Calculations with PBEsol in Quantum ESPRESSO 7.5 are used to find the biaxial strain in the (11-20) plane at which the mean nearest-neighbour distance of BaMnO3 (P6_3/mmc) comes to 2.074 Å, allowing a deviation of 0.002 Å. The available settings are restricted to -3, -1.5, 0, +1.5 and +3 %, and no intermediate values can be computed.

The first run, at 0 %, gives 2.089 Å. The value obtained so far is too high. Since stretching a crystal usually moves its atoms apart, the next run is made at −3 %, which gives 2.059 Å. A linear estimate from the last two results places the target near −1.5 %. The run is therefore made at −1.5 %, the closest setting available, and yields 2.075 Å. The result is thus close enough to the target, and the search is complete after three runs.